## Finding the pressure that gives La2MnNiS6 (Fm-3m) a chosen maximum atomic spin moment

We want to know at which pressure the maximum atomic spin moment of La2MnNiS6 (Fm-3m) comes to 2.78 μB, allowing a deviation of 0.01 μB. Calculations with PBEsol in VASP 6.6.1 give the answer. You may choose only among 0, 2.5, 5 and 7.5 GPa, since no other settings can be run.

A first calculation at 2.5 GPa yields 2.83 μB. We are above the target, but one run cannot tell us the direction. A second run at 7.5 GPa gives 2.75 μB. Following a straight line through the last two points, the target should lie near 5.6 GPa. So the next run is at 5 GPa, the closest setting, and gives 2.79 μB. This meets the tolerance, and the search finishes.

The following table shows each of the runs described above, in chronological order.

| pressure (GPa) | max. spin moment of an atom (μB) |
|---|---|
| 2.5 | 2.83 |
| 7.5 | 2.75 |
| 5 | 2.79 |